Which of the crystals that contain gallium has the wanted band gap

Which of these 12 crystals that contain gallium has a band gap of 1.048 eV, within 0.060 eV? The band gap is calculated with PBE+D3(BJ) in GPAW, one candidate at a time. The crystal structures were relaxed with r2SCAN before these calculations. The mean atomic mass of each candidate is already known and listed below.

| candidate | structure | mean atomic mass (u) |
|---|---|---|
| AlGa2In2As5 | Cm | 77.1 |
| AlGa2InSb4 | Pmm2 | 96.0 |
| Al2GaInSb2As2 | Pm | 79.0 |
| GaInO3 | P6_3/mmc | 46.5 |
| Ga4BiAs3 | Pmm2 | 89.1 |
| GaAlSb2 | Cm | 85.1 |
| AlGaS3 | Cc | 38.6 |
| GaAlAs2 | Cm | 61.6 |
| GaInSe3 | P6_3/mmc | 84.3 |
| GaInAs2 | Cm | 83.6 |
| AgGaS2 | I-42d | 60.4 |
| GaAgTe2 | I-42d | 108.2 |

The choice here is guided by earlier results for crystals that contain gallium, where a higher mean atomic mass has mostly come with a smaller band gap. A first calculation for AlGaS3 yields a band gap of 2.264 eV. That is too high, so the next candidate has a higher mean atomic mass: AlGa2In2As5, with 77.1 u. It gives 0.248 eV. A linear estimate from the last two results points to a mean atomic mass of about 61.8 u. GaAlAs2, at 61.6 u, is the nearest of those left, and its result is 1.027 eV. This is the crystal that was being looked for, so the search ends here.